Which biaxial strain in the (0001) plane gives Cd4Te3Se (P3m1) a mean nearest-neighbour distance of 2.7183 Å? A deviation of up to 0.0020 Å is accepted. The mean nearest-neighbour distance is calculated with bond-order in LAMMPS. The available settings are -2, -1, 0, +1 and +2 %. No others can be computed.

The first run, at +2 %, gives 2.7511 Å. The result is too high, and stretching a crystal usually moves its atoms apart. So +1 % is the next setting. It yields 2.7404 Å.

A linear estimate from the last two points gives about −1.1 %. We run the closest available setting, −1 %, and get 2.7185 Å. Close enough to the target of 2.7183 Å. The search ends after three runs.